At which pressure does the lattice parameter a of MoSi2 (I4/mmm) reach 3.178 Å, within 0.003 Å? Calculations with MS2 in GPAW answer this. The available settings are limited to 0, 4, 8 and 12 GPa.

The first run is at 0 GPa and gives 3.200 Å. So far the value is too high. It is known that pressure usually shortens the lattice parameters. This points to 4 GPa as the next setting. The result is 3.179 Å. This matches the target of 3.178 Å within the tolerance. The search stops here.